We search 12 crystals of space group Pm-3m for a density of 8.4 g/cm³, within 0.3 g/cm³, calculating one candidate at a time with PBEsol in the unnamed plane-wave code. Below we list the mean atomic mass of the candidates, known beforehand.

| candidate | mean atomic mass (u) |
|---|---|
| Ti3InN | 54.49 |
| In | 114.82 |
| Mg3SnO | 41.52 |
| Mn3GeN | 50.29 |
| Yb | 173.05 |
| Mo3N4 | 49.13 |
| Zr | 91.22 |
| CaB6 | 14.99 |
| Sc | 44.96 |
| Sr | 87.62 |
| Mo | 95.95 |
| W3N4 | 86.79 |

For crystals of space group Pm-3m, earlier results link a higher mean atomic mass to a higher density in most cases. We let this steer the search.

1. For CaB6, our first candidate, the density is 2.5 g/cm³.
2. Since the value lies below the target, we move to a higher mean atomic mass and take Zr, at 91.22 u. It yields 6.4 g/cm³.
3. A linear estimate from the last two results points to a mean atomic mass of about 130.31 u. We take In, at 114.82 u the closest remaining candidate, and obtain 7.0 g/cm³.
4. Linear estimate: a mean atomic mass of about 169.89 u. Among the remaining crystals, Yb (173.05 u) comes nearest, and its result is 8.4 g/cm³.

This crystal meets the requirement, and we end the search.